# Selection of crystals that contain gallium by minimum direct gap

The objective is to find, among 9 crystals that contain gallium, a crystal whose minimum direct gap is 3.00 eV within 0.10 eV. Each candidate is calculated separately with PBE+D3(BJ) in GPAW. All crystal structures had been relaxed with PBE before the present calculations were made. The table below lists the known mean atomic mass for each candidate.

<table>
<tr><th>candidate</th><th>structure</th><th>mean atomic mass (u)</th></tr>
<tr><td>Al2GaIn2P5</td><td>Cm</td><td>51</td></tr>
<tr><td>Al2GaP3</td><td>Cc</td><td>36</td></tr>
<tr><td>GaIn2AsP2</td><td>P3m1</td><td>73</td></tr>
<tr><td>AlGaO3</td><td>R3</td><td>29</td></tr>
<tr><td>AlGa2P3</td><td>P3m1</td><td>43</td></tr>
<tr><td>Al2Ga4Sb3P3</td><td>Pmm2</td><td>66</td></tr>
<tr><td>AlGa5In2N8</td><td>P3m1</td><td>45</td></tr>
<tr><td>Al5GaAs6</td><td>Pmm2</td><td>55</td></tr>
<tr><td>GaAlN2</td><td>Pmn2_1</td><td>31</td></tr>
</table>

Earlier results for crystals that contain gallium show that those with a higher mean atomic mass mostly have a smaller minimum direct gap. This guides the choice of the next candidate. The first candidate is Al2Ga4Sb3P3, whose minimum direct gap comes out as 0.29 eV. The result lies below the target, so GaAlN2 is taken next because of its lower mean atomic mass of 31 u. It gives 2.83 eV. A linear estimate from the last two results places the target near a mean atomic mass of 29 u. The closest remaining candidate is AlGaO3 (R3), at 29 u. Its result is 3.73 eV. After three runs, no untried candidate lies within the expected range of mean atomic mass, which runs from 29 u to 31 u. The nearest value recorded was 2.83 eV, for GaAlN2. The search therefore ends here without a result.